**Finding a crystal with a given defect formation energy among nitrogen interstitials**

Among 9 nitrogen interstitials, we look for a defect formation energy of 5.3 eV within 0.2 eV. Candidates are run one after another with PBEsol in the unnamed code. The table below lists the maximum shift of a host atom for each candidate, as known from earlier calculations.

| candidate | crystal structure | defect | max. shift of a host atom (Å) |
|---|---|---|---|
| Ti7TaC4 | R3m | N interstitial, cell of 25 atoms | 0.074 |
| Ta2NbN3 | P-62c | N interstitial, cell of 37 atoms | 0.088 |
| Si5GeN8 | R-3m | N interstitial, cell of 29 atoms | 0.504 |
| Li2PNO2 | Cmc2_1 | N interstitial, cell of 49 atoms | 0.780 |
| AgMo3 | P2/m | N interstitial, cell of 25 atoms | 0.188 |
| ZrN | rock salt | N interstitial, cell of 33 atoms | 0.299 |
| La2AuPt3Si4 | Amm2 | N interstitial, cell of 31 atoms | 0.205 |
| W2B | I4/mcm | N interstitial, cell of 25 atoms | 0.298 |
| MnPt5P | P4/mmm | N interstitial, cell of 29 atoms | 0.147 |

The choice is guided by earlier results for nitrogen interstitials: where the maximum shift of a host atom is larger, the defect formation energy is mostly higher as well.

1. For the N interstitial in W2B, the first candidate, the result is 2.1 eV.
2. Since the result falls short, the next pick has a larger maximum shift of a host atom: the N interstitial in Si5GeN8 at 0.504 Å, yielding 5.3 eV.

This crystal is the one sought, so the search ends after two runs.